### Which biaxial strain in the (111) plane gives Na3ClO (Pm-3m) the right static permittivity

The question here is at which biaxial strain in the (111) plane the static permittivity of Na3ClO (Pm-3m) reaches 19.6, within 0.2. We'll answer it with PBEsol calculations in VASP 6.6.1. Keep in mind that the choices are -2, -1, 0, +1 and +2 %. We can't do a run at any other setting.

Our first run is at -1 %, and it comes out at 14.9. The value is below the target, but one run doesn't tell us which way to move. At 0 % we get 15.7. The last step helped but fell short. Going on to +1 %, we get 17.2. The linear estimate from the last two runs puts the target at about +2.6 %. At +2 %, the nearest option, we get 19.5. That's on target: +2 % gives 19.5, and it took four runs in total.